Tuning the volume per atom of TaVO5 (Pm) by pressure

At what pressure does the volume per atom of TaVO5 (Pm) reach 11.649 Å³, within 0.100 Å³? Calculations with PBE in GPAW were used to find out. Bear in mind that we can only look at 0, 5, 10, 15 and 20 GPa, since those are the settings for which runs can be done here.

At 15 GPa, the starting point, the result is 11.139 Å³.

The value so far is too low. Since pressure lowers the volume per atom, the next setting to try is 10 GPa, which gives 11.591 Å³.

That meets the target within the tolerance, which ends the search after two runs.